I search for the biaxial strain in the (001) plane that gives AlF3 (ReO3 type) an in-plane stress of -6.2 GPa, within 0.8 GPa. The runs use PBEsol in ABINIT. Keep in mind that the setup allows -2, -1, +1 and +2 % and nothing else.

At +1 %, the first run comes out at 3.2 GPa. At this point the result is too high, and more stretching needs more tensile stress. That points to -2 %, and the run there gives -7.7 GPa. The target sits between what -2 % and +1 % give. I run -1 %, between them, which gives -3.6 GPa. Although -6.2 GPa falls between the results for the neighbouring settings -2 % and -1 %, neither of them comes within the tolerance, so the search ends without a match. Of the two, -2 % comes closest with -7.7 GPa, and interpolating linearly between them puts the target near -1.6 %.